We require a crystal, from 11 crystals of space group C2/m, whose bulk modulus is 41.06 GPa (tolerance 8.00 GPa). Each candidate is calculated in turn with UPET at the PET-OMAD-S level. Previous calculations provide the mean nearest-neighbour distance for each candidate, as follows.

| candidate | mean nearest-neighbour distance (Å) |
|---|---|
| CsYAl8 | 2.7597 |
| NbReSi4 | 2.6164 |
| Y6GaInN8 | 2.3469 |
| Ca6GaAu | 3.0591 |
| Na6ZnGe2 | 2.8187 |
| Sc3AlGa2N6 | 2.1244 |
| Tl2BiSbS4 | 2.8575 |
| TiTaAl6 | 2.6941 |
| Rh4Ru3 | 2.6428 |
| Sc5In2N7 | 2.2294 |
| Cu6Ag | 2.5129 |

For crystals of space group C2/m, previous results indicate that the bulk modulus is mostly lower where the mean nearest-neighbour distance is larger. The choice of the next candidate follows this trend.

1. We began with Sc3AlGa2N6, which gives 225.82 GPa.
2. Being too high, this points towards a larger mean nearest-neighbour distance. The candidate TiTaAl6, with a mean nearest-neighbour distance of 2.6941 Å, gives 111.76 GPa.
3. The last two results, joined by a straight line, point to a mean nearest-neighbour distance of about 3.0472 Å. Ca6GaAu, with 3.0591 Å, is the closest remaining candidate and gives 23.86 GPa.
4. The value falls short of the target. We therefore moved to Tl2BiSbS4, whose mean nearest-neighbour distance is smaller at 2.8575 Å, and obtained 44.09 GPa.

This crystal meets the requirement, and no further candidates need checking.